### The volume per atom of Zn3TeC (Pmmm) as a function of pressure

This section determines the pressure at which Zn3TeC (Pmmm) attains a volume per atom of 16.273 Å³, within 0.100 Å³, using PET-OMAD-S calculations carried out in UPET 0.3.1. Calculations are available at 0, 4, 8 and 16 GPa and at no other settings.

At 8 GPa, the starting point, the result is 15.732 Å³. With the current result too low, the next step follows from the fact that pressure lowers the volume per atom. That step is 0 GPa, and its value is 17.077 Å³.

According to a straight line through the two most recent results, the target lies at about 4.8 GPa. Since the nearest setting available is 4 GPa, the next run is made there and gives 16.335 Å³. The target of 16.273 Å³ is thereby met within the tolerance, after three runs in all.